**Exercise: the share of Ge replaced by Sb that gives GeSn (wurtzite) a chosen lattice parameter c**

Problem: for GeSn (wurtzite), which share of Ge replaced by Sb brings the lattice parameter c to 7.185 Å within 0.002 Å? Each trial is a PBE calculation in GPAW 26.7.0. The search is restricted to 0, 5.56, 12.5 and 25 %, since no other settings can be run.

Start at 12.5 %: the result is 7.286 Å.

This is too high, and one run cannot show which way to go, so a second run is made at 0 %. It gives 7.179 Å.

The target lies between the results at 0 % and 12.5 %, so 5.56 %, between the two, comes next. It gives 7.184 Å.

Close enough to 7.185 Å, within the tolerance. Done.

The complete sequence of runs is given in the table that follows.

| share replaced (%) | c (Å) |
|---|---|
| 12.5 | 7.286 |
| 0 | 7.179 |
| 5.56 | 7.184 |